Determination of the strain along [110] under uniaxial stress at which BiClO (P4/nmm) attains a specified band gap

The question considered is which strain along [110] under uniaxial stress brings the band gap of BiClO (P4/nmm) to 2.64 eV, with a tolerance of 0.01 eV. It is answered by PBE+D3(BJ) calculations in Quantum ESPRESSO. Results exist for the settings 0, +1.5, +3 and +4.5 % only. Intermediate settings were not computed.

A first calculation at 0 % gives 2.66 eV. The search began at the end of the range of settings. That result exceeded the target, which leaves settings in only one direction. Accordingly, +3 % followed, with a result of 2.59 eV. From the last two points, a linear estimate puts the target at roughly +0.9 %. The nearest setting is +1.5 %, where the result is 2.63 eV. The search therefore ends, having required three runs in total.